Which of 12 crystals of space group R3m has a minimum direct gap of 1.16 eV, within 0.03 eV? The minimum direct gap is calculated for one candidate at a time with HSE06 in VASP. All structures are those obtained by prior relaxation with r2SCAN+D3(BJ). The candidates, with their known mean atomic mass:

| candidate | mean atomic mass (u) |
|---|---|
| Bi3SbTe6 | 151 |
| GaTlTeSe | 120 |
| GaInTeSe | 98 |
| InSbTe2Se | 114 |
| ZnIn2S4 | 60 |
| Bi4Te3S3 | 131 |
| Sb2TeSeS | 96 |
| BiSbTe3 | 143 |
| Sb2TeSe2 | 106 |
| Bi4Te3O3 | 127 |
| MoTeS | 85 |
| ZnHgSe2 | 106 |

Earlier results for crystals of space group R3m show that those with a higher mean atomic mass mostly have a smaller minimum direct gap, which guides the choice of candidates. For ZnHgSe2, the first candidate, the minimum direct gap comes out as 0.77 eV. Since the value is too low, MoTeS follows, with its lower mean atomic mass of 85 u. The result is 1.87 eV. The last two results, joined by a straight line, point to a mean atomic mass near 99 u. Among those left, GaInTeSe at 98 u is closest, and it gives 1.18 eV. GaInTeSe gives 1.18 eV, meeting the target after three runs.